**Searching crystals that contain arsenic for one with the wanted effective hole mass**

The question was which of 9 crystals that contain arsenic has an effective hole mass of 0.18 mₑ, to within 0.02 mₑ. I calculated the effective hole mass for one candidate at a time with PBEsol in Elk. These calculations start from structures relaxed earlier with r2SCAN.

For each candidate, the minimum direct gap is known from earlier work, and I've listed it below.

| candidate | structure | minimum direct gap (eV) |
|---|---|---|
| TiIrAs | half-Heusler | 0.739 |
| SrMg2AsP | P3m1 | 1.755 |
| CaMg2AsP | P3m1 | 1.936 |
| TaRuAs | half-Heusler | 0.879 |
| K2NaAsCl6 | Fm-3m | 3.219 |
| ScPdAs | half-Heusler | 0.484 |
| GaBSbAs | R3m | 0.760 |
| Al2SbAs | R3m | 0.406 |
| NbRuAs | half-Heusler | 1.526 |

Past results for crystals that contain arsenic show the minimum direct gap and effective hole mass rising together for the most part, with a larger minimum direct gap generally meaning a larger effective hole mass. That shaped the order of the search. I started with CaMg2AsP, which came out at 0.31 mₑ. Since the result is above the target, I picked NbRuAs, whose minimum direct gap is smaller, at 1.526 eV. It came out at 0.64 mₑ. The result for NbRuAs moved away from the target, against the rule of thumb, so the minimum direct gap is clearly not all that counts. Being above the target, this pointed towards a smaller minimum direct gap, so I took TaRuAs next, with a minimum direct gap of 0.879 eV, and got 0.63 mₑ. Too high, so I moved to a crystal with a smaller minimum direct gap, namely Al2SbAs (0.406 eV), which gave 0.19 mₑ. So this is the crystal in question, and the search ended after four runs.